### Selection among crystals of three elements by mean nearest-neighbour distance

The aim is to identify, among 11 crystals of three elements, a crystal whose mean nearest-neighbour distance is 2.551 Å within 0.020 Å. Candidates are calculated sequentially with r2SCAN+D3(BJ), using VASP. Known values of the mean atomic mass are available for all candidates and are given in the following table.

```
candidate          mean atomic mass (u)
YTaSe4 (P-6m2)                     97.6
Ga2SeS (P-3m1)                     62.6
Ga4Se3S (Cm)                       68.5
NbSeS (P-3m1)                      68.0
BaMg2As2 (P-3m1)                   67.2
SiGeS4 (I4_1/a)                    38.2
Al3InN4 (P-43m)                    31.5
Sb4Se3S3 (P2_1/m)                  82.0
Zr2SeS3 (P-3m1)                    59.6
Ga6Se5S (Cm)                       70.4
VMoS4 (C2/m)                       45.9
```

The selection relies on a trend seen in earlier results for crystals of three elements: a higher mean atomic mass mostly accompanies a larger mean nearest-neighbour distance.

The search begins with Ga6Se5S, which gives 2.417 Å. Since the value falls short of the target, the search moves to a higher mean atomic mass and takes Sb4Se3S3 (82.0 u). Its result is 2.564 Å. The result agrees with the target of 2.551 Å within the tolerance, and this crystal is therefore the one that was sought.